The task is to find the pressure that gives SiGe5 (I-4m2) a volume per atom of 22.32 Å³, to within 0.06 Å³. The volume per atom is calculated with rev-vdW-DF2 in VASP. The settings open to calculation are 0, 1.5, 3 and 4.5 GPa.

At 0 GPa, the calculation yields 22.77 Å³.

At this stage the value is too high. Because pressure lowers the volume per atom, the search moves to 3 GPa. The result is 21.86 Å³.

By a linear estimate, the target lies at about 1.5 GPa. The closest setting we can use is 1.5 GPa, which gives 22.28 Å³.

This meets the target of 22.32 Å³ within the tolerance. The search stops after three runs.